# Finding the biaxial strain in the (001) plane that gives MgZnHgTe3 (Imm2) a target volume per atom

Using PBEsol in GPAW 26.7.0, we looked for the biaxial strain in the (001) plane at which the volume per atom of MgZnHgTe3 (Imm2) equals 31.3 Å³ to within 0.1 Å³. Only the settings -2, -1, 0, +1 and +2 % are available for runs, so the search is limited to these.

A first run at +1 % comes out at 32.0 Å³. Our current value is too high. Physics points the way here: stretching a crystal usually gives it more volume. Following that, we moved to 0 % and obtained 31.8 Å³. Fitting a straight line through the two most recent results gives about -2.5 %, and the nearest setting, -2 %, yields 31.3 Å³. That is close enough to the target of 31.3 Å³, and no further runs are needed.

Here is the full list of runs from this page, kept in the order we ran them.

```
strain (%)  volume per atom (Å³)
1                           32.0
0                           31.8
-2                          31.3
```